Question: at what share of Ba replaced by Ca does the volume per atom of Ba2PdO3 (Immm) reach 17.06 Å³, within 0.20 Å³? I answered this with MACE-MPA-0 calculations in MACE. Only 0, 25, 50, 75 and 100 % can be run, and nothing in between.

At 100 % the result is 13.46 Å³. Result of the first run is too low, and it was taken at the outermost setting. The search therefore continues on the only side left, with 75 %, giving 15.01 Å³. A straight-line estimate through the last two runs gives about 42 %. Running the nearest setting, 50 %, yields 16.10 Å³. From a linear estimate the target lies at about 28 %, so next is 25 %, the closest available. It gives 17.09 Å³. This meets the target within the tolerance. Total: four runs.